We set out to find which strain along [001] under uniaxial stress gives LaPdRuSn2 (I-4m2) a volume per atom of 22.853 Å³, within 0.008 Å³, by calculating with PBE in GPAW. Only certain settings are open to the calculations here, namely -1.6, -0.8, 0, +0.8 and +1.6 %.

Starting at +0.8 %, we obtain 22.838 Å³. At this point the value is too low. It is well established that stretching a crystal usually gives it more volume, so +1.6 % is the sensible next step. It gives 22.878 Å³. No available setting hits the target. The neighbouring settings +0.8 % and +1.6 % bracket 22.853 Å³, yet both miss it by more than the tolerance allows. The nearest result comes from +0.8 %, with 22.838 Å³. Interpolating linearly between them puts the target at roughly +1.10 %.